We're searching for the biaxial strain in the (010) plane that gives PtMo (Pmma) a volume per atom of 15.565 Å³, plus or minus 0.030 Å³, by running PBE in SIESTA at several settings. We can only run the calculation at a fixed set of settings, namely 0, +0.75, +1.5 and +2.25 %.

So first we try 0 %. That gives 15.383 Å³.

The value so far is too low. We know that stretching a crystal usually gives it more volume, so the next setting should lie on the side that corrects this. That points to +0.75 %, which gives 15.551 Å³. This is close enough to the target of 15.565 Å³, and we can stop.